For SiGe (R-3m), I'm looking for the biaxial strain in the (0001) plane that gives a density of 3.869 g/cm³ ± 0.006 g/cm³, using PBEsol in GPAW 26.7.0. Calculations were possible at -1, -0.5, 0, +0.5 and +1 %, and at no other settings.

At 0 % the result is 3.898 g/cm³.
The value so far is too high. Since stretching a crystal usually lowers its density, the next run goes to +1 %, which gives 3.837 g/cm³.
The last two runs, joined by a straight line, hit the target at roughly +0.48 %. +0.5 % is the nearest setting I can use, and it gives 3.868 g/cm³.
That is within the tolerance, so the search stops here.